Dependence of the density of Ba4BiSb (I4mm) on the biaxial strain in the (001) plane

For Ba4BiSb (I4mm), the biaxial strain in the (001) plane is varied until the calculated density equals 5.503 g/cm³ within 0.010 g/cm³. All runs use PBE in VASP. Calculations are available only at the settings -2.4, -1.6, -0.8 and 0 %.

The search begins at 0 %, where the result is 5.363 g/cm³.

The value so far is too low. Since stretching a crystal usually lowers its density, the next run used −0.8 %, which gave 5.430 g/cm³.

A straight line through the last two runs reaches the target at about −1.67 %. The nearest available setting is −1.6 %, which gives 5.498 g/cm³.

The result falls within the tolerance, which ends the search after three runs.